Among 16 crystals that contain lead, you look for a mean nearest-neighbour distance of 2.1345 Å, with a tolerance of 0.0500 Å. The calculations run one by one in VASP with LDA.

The table gives the mean atomic mass, already known, for every candidate.

```
candidate         structure  mean atomic mass (u)
GePb2C               P6_3mc                   125
MgPbTeSe               P3m1                   110
BaSn2PbO6            P4/mmm                    68
ZnPbTe2              P6_3mc                   132
Tl3Pb              P6_3/mmc                   205
Sr2SnPbO6             Fm-3m                    60
HfPbO3     cubic perovskite                    87
HfTiPb2O6              Pmm2                    74
ZrTiPb2O6              I4mm                    65
BaHf2PbO6            P4/mmm                    80
GePbTeC                 R3m                   105
Na3Pb2                 Cmmm                    97
PbSbAsO6               P312                    56
Si4GePbN8               R3m                    36
Ba2PbO4              I4/mmm                    78
AlPbTe3               P-31m                   123
```

Among crystals that contain lead, those with a higher mean atomic mass mostly have a larger mean nearest-neighbour distance in earlier results, and this guides our choice. For AlPbTe3, the first candidate, you obtain 2.8113 Å. The value is too high. Next is Sr2SnPbO6, whose mean atomic mass of 60 u is lower, and the result is 2.2054 Å. From a linear estimate, the target sits at a mean atomic mass of about 53 u. PbSbAsO6, with 56 u, is the nearest candidate left and gives 1.9412 Å. None of the untried candidates has a mean atomic mass between 56 u and 60 u, the range that the results and the search rule point to. The search therefore ends without a match after three runs. The closest value comes from Sr2SnPbO6: 2.2054 Å.